NaF (rock salt): solving for the thickness of a film with (001) faces at a wanted electron affinity

The aim is the thickness of a film with (001) faces at which NaF (rock salt) has an electron affinity of 0.96 eV (tolerance 0.01 eV). Runs were done with HSE06@PBE in GPAW. The input structures are PBE-relaxed. There are no runs outside 4.7, 7, 9.4 and 11.7 Å, so intermediate settings cannot be checked.

Starting at 11.7 Å gives 0.94 eV. Too low at the extreme setting means the remaining settings are all on one side. The next run uses 7 Å and returns 0.99 eV.

The target lies between the results at 7 Å and 11.7 Å, so next is 9.4 Å: 0.96 eV. The target was 0.96 eV, and this result is within the tolerance, which ends the search.